**Screening crystals that contain tungsten for a wanted value of the elastic constant C44**

This experiment searches 12 crystals that contain tungsten for an elastic constant C44 of 97.1 GPa, allowing 4.0 GPa either way. Each candidate is calculated separately with PET-OMat-S, using UPET 0.3.1. Earlier calculations give the formation energy for every candidate, as the following table shows.

<table>
<tr><th>candidate</th><th>structure</th><th>formation energy (eV/atom)</th></tr>
<tr><td>CoW2Si</td><td>F-43m</td><td>0.12</td></tr>
<tr><td>TaW2Mo</td><td>F-43m</td><td>-0.11</td></tr>
<tr><td>ZrWB4</td><td>P-6m2</td><td>-0.47</td></tr>
<tr><td>TaW6</td><td>R-3</td><td>-0.05</td></tr>
<tr><td>NbNiWSi6</td><td>I4mm</td><td>-0.28</td></tr>
<tr><td>GaCoW2</td><td>Heusler</td><td>0.38</td></tr>
<tr><td>WMoB</td><td>P3m1</td><td>-0.17</td></tr>
<tr><td>VW2Si5Ge</td><td>I4mm</td><td>-0.30</td></tr>
<tr><td>MnFeW2</td><td>P4/mmm</td><td>0.14</td></tr>
<tr><td>PdWGe</td><td>P-62m</td><td>0.14</td></tr>
<tr><td>TiNiCuW</td><td>P4mm</td><td>0.01</td></tr>
<tr><td>W2Mo2Si7Ge</td><td>P4mm</td><td>-0.35</td></tr>
</table>

Among crystals that contain tungsten, a higher formation energy has mostly gone together with a lower elastic constant C44 in earlier results. The search uses this as a guide.

1. TiNiCuW is calculated first, and its elastic constant C44 is 80.5 GPa.
2. The value is too low. We move to a lower formation energy and take TaW2Mo (-0.11 eV/atom), which gives 96.6 GPa.

The result matches the target of 97.1 GPa within the tolerance, and this crystal is the one sought. The search ends after two runs.